Screening tin vacancies by defect formation energy

We search 14 tin vacancies for a defect formation energy of 8.224 eV, within 0.400 eV. Candidates are calculated one by one with SevenNet-l3i5 in SevenNet. The outward shift of the neighbours of every candidate is known from earlier calculations. The table lists them.

| candidate | crystal structure | defect | mean outward shift of neighbours (Å) |
|---|---|---|---|
| CuAg5Sn2 | Pmm2 | Sn vacancy (site 1 of 2), cell of 31 atoms | -0.1 |
| SnO2 | P4_2/mnm | Sn vacancy, cell of 23 atoms | 0.1 |
| GeSn | Pmma | Sn vacancy, cell of 31 atoms | -0.5 |
| Ge2SnN4 | P2_1/m | Sn vacancy, cell of 27 atoms | 0.0 |
| Si2Ge5Sn | P3m1 | Sn vacancy, cell of 31 atoms | -0.5 |
| Si3GeSn2N8 | Pm | Sn vacancy (site 2 of 2), cell of 27 atoms | 0.1 |
| Si3SnC4 | P-43m | Sn vacancy, cell of 63 atoms | 0.0 |
| Si4Ge3Sn4C5 | Pm | Sn vacancy (site 1 of 4), cell of 31 atoms | 0.2 |
| Sn | fcc | Sn vacancy, cell of 26 atoms | -0.1 |
| CdPt2Sn | P-6m2 | Sn vacancy, cell of 31 atoms | 0.1 |
| GeSnO4 | Cmmm | Sn vacancy, cell of 23 atoms | 0.1 |
| SnSiO4 | Cmmm | Sn vacancy, cell of 23 atoms | 0.1 |
| Cu6GeSn | Pmm2 | Sn vacancy, cell of 31 atoms | -0.1 |
| SiGe6Sn5 | P3m1 | Sn vacancy (site 1 of 5), cell of 35 atoms | -0.5 |

In tin vacancies, a larger outward shift of the neighbours tends to come with a higher defect formation energy. Earlier results show this, and it steers the next pick. We start with the Sn vacancy in GeSnO4, which gives 10.475 eV. We need to come down, so we choose the Sn vacancy in Ge2SnN4, whose outward shift of the neighbours is smaller, at 0.0 Å. This gives 7.973 eV. This is the crystal we looked for.